Finding a match in effective electron mass among crystals that contain aluminium

Among 12 crystals that contain aluminium, I looked for one with an effective electron mass of 0.16 mₑ, give or take 0.01 mₑ. Each candidate was calculated separately with LDA in SIESTA 5.4.2. The structures themselves come from an earlier relaxation with r2SCAN, not with the method used here.

From earlier calculations we already know the minimum direct gap of every candidate:

| candidate | structure | minimum direct gap (eV) |
|---|---|---|
| Al3Ga2As5 | R3m | 0.964 |
| AlGaInN3 | P6_3mc | 1.066 |
| ScZn4AlO7 | P6_3/mmc | 2.062 |
| Sc2Al3BN6 | Cm | 2.955 |
| AlGa2BN4 | Pm | 3.107 |
| AlGa6As5P2 | R3m | 0.746 |
| AlIn2BN4 | Pm | 1.104 |
| Al3InSe6 | Cm | 0.553 |
| Y2Sc2AlInN6 | P2/m | 0.804 |
| ScAlGa2N4 | Pm | 2.853 |
| ZnAl4CdO8 | F-43m | 3.319 |
| ScAl3In4N8 | Pm | 1.190 |

The earlier results for crystals that contain aluminium point to a trend: a larger minimum direct gap mostly goes along with a larger effective electron mass. That's what guides the choice here. First up: ScAl3In4N8, with an effective electron mass of 0.19 mₑ. That's too high, so next is a crystal with a smaller minimum direct gap: AlIn2BN4, at 1.104 eV. It gives 0.21 mₑ. AlIn2BN4 went in the opposite direction to what the minimum direct gap suggested, so the minimum direct gap is only a rough guide. Since the result is above the target, I picked a crystal with a smaller minimum direct gap, Al3Ga2As5 with 0.964 eV, and got 0.07 mₑ. The value falls short, so the search moves to a larger minimum direct gap. AlGaInN3, with 1.066 eV, comes out at 0.16 mₑ. This one meets the target of 0.16 mₑ, so the search ends here after four runs.